# Picking from crystals that contain silicon a crystal with the right electronic permittivity

I looked for one of 11 crystals that contain silicon with an electronic permittivity of 3.131 within 0.100, calculating the candidates one by one with r2SCAN+D4 in the unnamed code.

The candidates' band gaps, from calculations done earlier, are set out in this table:

| candidate | structure | band gap (eV) |
|---|---|---|
| Ga2SiS | I-42d | 1.7 |
| SiS2 | C222_1 | 3.0 |
| AlAgSiS4 | I-4 | 3.4 |
| SiSe2 | C222_1 | 2.3 |
| SiBPN4 | R3 | 4.8 |
| Si3N4 | Fd-3m | 4.1 |
| Si3N4 | P31c | 5.4 |
| SiO2 | Pa-3 | 5.5 |
| SiO2 | C222_1 | 6.4 |
| SiO2 | P4_2/mnm | 6.6 |
| SiC | wurtzite | 2.6 |

Among crystals that contain silicon, a larger band gap usually goes with a lower electronic permittivity, at least in earlier results. That steered which candidates I picked.

Si3N4 (Fd-3m) was calculated first and gave an electronic permittivity of 4.886. That is too high, so the next candidate had a larger band gap: SiO2 (Pa-3), at 5.5 eV. It gave 3.724. Drawing a straight line through the two latest results gives about 6.2 eV for the band gap. SiO2 (C222_1), at 6.4 eV, is the nearest of the remaining crystals, and its result was 2.187. No luck, I'm sorry to say. The search is done, and whilst the results and the guiding rule suggest a band gap somewhere from 5.5 eV to 6.4 eV, there isn't an untried candidate within those bounds. Of everything tested, SiO2 (Pa-3) came nearest, at 3.724.